I search 12 crystals of space group P4mm for a formation energy of -2.8965 eV/atom, within 0.1000 eV/atom. Each candidate gets its own MACE-MPA-0+D3(BJ) calculation in MACE 0.3.16.

Earlier calculations give the volume per atom for each candidate, listed below.

| candidate | volume per atom (Å³) |
|---|---|
| KYTaInO6 | 13.53 |
| SrTi2PbO6 | 12.35 |
| Ba2Sr2Zr3HfO12 | 14.71 |
| Ca2TaGaN4 | 13.76 |
| HfTiPb2O6 | 13.61 |
| Ba2TaGaN4 | 16.34 |
| Sr2ZrSnO6 | 14.07 |
| ZnPb3O4 | 18.37 |
| CdPb3O4 | 19.23 |
| Ag2ICl | 24.92 |
| Sr2TaGaN4 | 15.02 |
| Cu2ICl | 21.37 |

For crystals of space group P4mm, earlier results show the volume per atom and the formation energy mostly rising together. I use this to pick the next candidate.

First comes CdPb3O4. Its formation energy is -1.1581 eV/atom.

That is too high, so I take a crystal with a smaller volume per atom next: HfTiPb2O6, whose volume per atom is 13.61 Å³. It gives -2.6498 eV/atom.

From the last two results, a straight line gives about 12.68 Å³ for the volume per atom. I take SrTi2PbO6 (12.35 Å³), the nearest candidate left, and get -2.9522 eV/atom.

This meets the target -2.8965 eV/atom within the tolerance, and the search ends with this crystal.